For La3InN (Pm-3m), the biaxial strain in the (001) plane is sought at which the mean nearest-neighbour distance equals 2.761 Å to within 0.003 Å. The runs are done with r2SCAN in VASP. The available settings are limited to -3, -2, -1 and 0 %.

At -3 %, the first result is 2.723 Å.
It is known that stretching a crystal usually moves its atoms apart. The value so far being too low, -1 % was chosen next and gave 2.762 Å.
This meets the target of 2.761 Å within the tolerance, and the search stops after two runs.
The runs, interpolated, put exactly 2.761 Å at about -1.05 %.